Suppose we want the transverse strain of HfTeS (P3m1) to be -0.355 %, give or take 0.040 %. What strain along [11-20] under uniaxial stress is needed? Calculations with PBE+D3(BJ), using VASP 6.6.1, will tell us. Only the following settings are available for the runs: -2, -1, +1 and +2 %.

We begin at +1 %, which gives -0.177 %. With the value currently too high, we can use the fact that a crystal that is stretched in one direction usually shrinks across it. This points us to +2 %, which gives -0.369 %. That is close enough to the target of -0.355 %, and we can stop. If we interpolate between runs, the value would be exactly -0.355 % at roughly +1.93 %.